Here the density of Cd2TeSe (R-3m) should come out at 7.208 g/cm³, within 0.020 g/cm³. The unknown is the biaxial strain in the (0001) plane. We search for it with PET-MAD-S 1.6 runs in UPET. We can only run the calculations at -2.4, -1.2, 0, +1.2 and +2.4 %.

To begin, we take 0 %. This yields 7.014 g/cm³. The result so far is too low. Physics gives a guide here: stretching a crystal usually lowers its density. Following it, we choose -2.4 % and obtain 7.210 g/cm³. That is close enough to 7.208 g/cm³. The search stops after two runs. Between the runs, interpolation gives about -2.38 % for exactly 7.208 g/cm³.